Finding the biaxial strain in the (001) plane at which V (bcc) reaches a target mean nearest-neighbour distance

We look for the biaxial strain in the (001) plane that brings the mean nearest-neighbour distance of V (bcc) to 2.601 Å (tolerance 0.001 Å), using PBE in VASP. Runs are possible only at -1, -0.5, 0, +0.5 and +1 %.

At 0 %, the first result is 2.597 Å.
The current result is too low. It is known that stretching a crystal usually moves its atoms apart. This points to +1 %, which gives 2.605 Å.
The last two runs, joined by a straight line, point to about +0.50 %. The next run, at +0.5 %, the nearest available setting, gives 2.601 Å.
This meets the target: at +0.5 %, the value is 2.601 Å, after three runs.